Matching a wanted maximum zone-centre phonon frequency without LO shift in HfPtS4 (P2/m) by changing the biaxial strain in the (100) plane

For HfPtS4 (P2/m), I look for the biaxial strain in the (100) plane at which the maximum zone-centre phonon frequency without LO shift comes to 343.5 cm⁻¹, within 0.5 cm⁻¹, using PBE+D3(BJ) in GPAW 26.7.0. I can run the calculations at -0.75, 0, +0.75 and +1.5 % and at no other settings.

The first run, at -0.75 %, gives 349.6 cm⁻¹.

The first run was made at an extreme of the available settings, and the value obtained was too high. Only the settings on one side therefore remain, and +0.75 % is taken next. It gives 343.7 cm⁻¹.

That result is close enough to 343.5 cm⁻¹, and the search ends after two runs.